We searched for the biaxial strain in its plane that brought the band gap of SnO (single layer) to 2.83 eV, to within 0.02 eV, using PBEsol+SOC calculations in FLEUR. The atomic positions and cells came from an earlier relaxation with PBE. Only a fixed set of settings was available for the simulations: -2, -1, 0, +1 and +2 %.

The first run, at 0 %, gave 2.95 eV. The value was above the target, but one run gave no direction, so the next was made at +1 %, giving 2.83 eV. The value was within the tolerance of the target, which ended the search after two runs.